Goal: an electron affinity of 2.848 eV, within 0.090 eV, among 10 films that contain zirconium. The electron affinity comes from PBE calculations in VASP, one candidate at a time. Earlier calculations provide the band gap for all candidates, listed here.

```
candidate          crystal structure                    film  band gap (eV)
BaZrS3(001)                     Pnma                  14.1 Å            1.1
ZrTiN2O(010)                      Cc                   8.1 Å            1.8
Zr3Ti3Se4O8(001)                   –  8 Å, Se at the surface            1.0
Zr2Sn3O10(110)                     –  7 Å, Zr at the surface            1.9
Sr2ZrSnO6(100)                P4/mbm                  11.6 Å            2.2
ZrTiPb2O6(010)                  Amm2                  16.1 Å            2.5
ZrWN2O2(010)                      Pc                  10.2 Å            2.1
Zr2NiPtSn2(11-20)                R3m                   4.4 Å            0.2
BaSrZrHfO6(100)                  I-4                   8.8 Å            3.5
Ce2ZrO6(10-10)                 P-3m1                   6.6 Å            1.9
```

The choice is guided by earlier results for films that contain zirconium. In these, crystals with a larger band gap mostly have a smaller electron affinity.

1. Zr2NiPtSn2(11-20) is calculated first and gives 3.876 eV.
2. The result is above the target. I turn to a crystal with a larger band gap, Zr3Ti3Se4O8(001) (1.0 eV), which gives 5.147 eV.
3. Zr3Ti3Se4O8(001) does not follow the rule of thumb: its result moved away from the target. So band gap is not the whole story. The search goes on. Since the value is too high, a larger band gap is needed. ZrTiPb2O6(010) has 2.5 eV and gives 2.831 eV.

So this is the crystal that fits the target of 2.848 eV. The search ends after three runs.